Which of these 9 crystals of space group P-3m1 that contain phosphorus has an elastic constant C11 of 189.09 GPa, give or take 5.00 GPa? We go through them one by one, computing the elastic constant C11 with SevenNet-0 in SevenNet 0.13.0.

From earlier calculations we already know the mean nearest-neighbour distance of each candidate, which is listed here:

```
candidate	mean nearest-neighbour distance (Å)
Mg3P2	2.588
CoNiP2	2.280
Mo4BP2C	2.260
Nb4BP2C	2.352
TaNb2P3	2.531
TaNbP2	2.526
AlMo4P2C	2.343
GaMo4P2C	2.348
CoNiAsP	2.323
```

What guides the choice is a trend in earlier results for crystals of space group P-3m1 that contain phosphorus: where the mean nearest-neighbour distance is larger, the elastic constant C11 is mostly lower.

Beginning with Mg3P2, we get an elastic constant C11 of 115.84 GPa.

Since that is too low, TaNbP2, with a smaller mean nearest-neighbour distance of 2.526 Å, is next. Result: 206.67 GPa.

The linear estimate from the last two results is a mean nearest-neighbour distance of about 2.538 Å. Of those left, TaNb2P3 is nearest, with 2.531 Å, and it comes out at 189.45 GPa.

That matches the target of 189.09 GPa, so this is the crystal the search was after.